# Choosing the biaxial strain in the (0001) plane for a target density in WMoN2 (P-3m1)

The task is to find the biaxial strain in the (0001) plane at which the density of WMoN2 (P-3m1) reaches 12.966 g/cm³, within 0.010 g/cm³. We answer this with PBEsol calculations in SIESTA 5.4.2. Calculations are limited to this set: -1.5, -1, -0.5 and 0 %.

At 0 %, our first calculation gives 12.878 g/cm³. We know that stretching a crystal usually lowers its density. With the current value too low, that points towards -1 %, and the run there gives 13.059 g/cm³. A linear estimate from the last two runs points to about -0.49 %. We take -0.5 %, the closest available setting, and get 12.969 g/cm³. The result lies within the tolerance, which completes the search.